# Worked example: the biaxial strain in the (001) plane at which Al2NiRu (P4/mmm) reaches a given volume per atom

We wish to know the biaxial strain in the (001) plane at which the volume per atom of Al2NiRu (P4/mmm) comes to 12.718 Å³, give or take 0.020 Å³. Calculations with PET-OMat-S, carried out in UPET, will settle the question. We are restricted to the settings -3, -2, -1 and 0 %, since runs are possible at these and at no others.

At 0 % the calculation gives 12.864 Å³.

Our value is too high at this stage. Since stretching a crystal usually gives it more volume, the next setting to try is -1 %, and it gives 12.713 Å³.

We are within the tolerance, so the search is complete.

Interpolated between the runs, the setting for exactly 12.718 Å³ comes out at about -0.97 %.